# Search among crystals that contain indium for a set minimum direct gap

Task: find which of 15 crystals that contain indium has a minimum direct gap of 3.0 eV, within 0.1 eV. The minimum direct gap is calculated for one candidate at a time, with LDA in Quantum ESPRESSO 7.5. All geometries come from a prior relaxation with PBE. The search starts from the known mean atomic mass of each crystal, listed here.

```
candidate           mean atomic mass (u)
AlGa2InO6 (R3)                     37.72
AlInO3 (R-3c)                      37.96
In2CdO4 (spinel)                   58.01
LaIn2N3 (P-3m1)                    68.43
AlIn2AsP2 (P3m1)                   65.58
Al3In2BN6 (P3m1)                   33.79
Al2GaInO6 (R3)                     33.45
Y2GaInN4 (Cm)                      52.30
YScInN3 (P3m1)                     48.45
AlIn2P3 (P3m1)                     58.26
Ga5InN6 (R3)                       45.62
Y2GaInO6 (P-6m2)                   45.83
InP (zinc blende)                  72.90
AlInAsP (P3m1)                     61.92
La2ScInO6 (P2_1/c)                 53.36
```

Earlier results on crystals that contain indium are used here. In that group, the minimum direct gap is mostly smaller where the mean atomic mass is higher.

The first run is on YScInN3. It gives 2.0 eV. Too low. Next is a crystal with a lower mean atomic mass: AlGa2InO6, at 37.72 u. It gives 2.5 eV. Too low, so we look for a lower mean atomic mass. Al2GaInO6 has 33.45 u. It gives 3.0 eV. This is the crystal in question, and the search is done.